**Which of the crystals that contain nitrogen has the wanted density**

The task is to find, among 11 crystals that contain nitrogen, one whose density is 7.0 g/cm³, within 0.2 g/cm³. I calculate candidates one by one with SevenNet-l3i5+D3(BJ) in SevenNet 0.13.0. Here is the known mean atomic mass of every candidate.

| candidate | mean atomic mass (u) |
|---|---|
| Sr6GaN5 (P6_3/mcm) | 55.5 |
| KN3 (P4/mmm) | 20.3 |
| ZrSi5N8 (R-3m) | 24.6 |
| MgGeN2 (Pna2_1) | 31.2 |
| SiH22C16Br6N2F2 (P-1) | 16.1 |
| YSc2In2N5 (C2/m) | 47.8 |
| ZrSi4GeN8 (R3m) | 27.7 |
| GaAl3N4 (P3m1) | 25.8 |
| Sn3N4 (P6_3/m) | 58.9 |
| Y3AlIn4N8 (C222) | 54.1 |
| Hf2N2O (P-1) | 80.2 |

I let earlier results for crystals that contain nitrogen guide the choice. In those, the density is mostly higher where the mean atomic mass is higher.

First comes ZrSi4GeN8. Its density is 4.9 g/cm³. The result falls short, so a crystal with a higher mean atomic mass comes next. For Y3AlIn4N8 (54.1 u) I get 7.0 g/cm³. It falls within the tolerance, so this crystal is the one, found after two runs.